### Young's modulus across crystals of space group I4/mmm: finding a crystal with a set value

The task is to find, among 8 crystals of space group I4/mmm, a crystal whose Young's modulus is 62.67 GPa within 10.00 GPa. Each candidate is computed in turn with PBEsol in the unnamed code. The volume per atom of each candidate is known from earlier calculations and is listed in the table below.

\begin{tabular}{lr}
\hline
candidate & volume per atom (Å³) \\
\hline
Ba3Sc2O6 & 16.338 \\
Zr3RuN4 & 11.322 \\
Ca2Sb & 30.492 \\
Hf4CN3 & 11.621 \\
K4IBr2Cl & 31.540 \\
CaCu2S2 & 16.128 \\
CrRe2MoO12 & 12.837 \\
ThPd2Ge2 & 18.471 \\
\hline
\end{tabular}

Since earlier results for crystals of space group I4/mmm show that a larger volume per atom mostly comes with a lower Young's modulus, the volume per atom serves as a guide.

For Hf4CN3, the first candidate, the result is 451.14 GPa.

To bring the value down, K4IBr2Cl is calculated (volume per atom 31.540 Å³, larger): 23.37 GPa.

Next, a linear estimate gives a volume per atom of about 29.710 Å³, and Ca2Sb, with 30.492 Å³, is the closest candidate left. It gives 65.65 GPa.

Here we have found the crystal in question, and no further run is needed.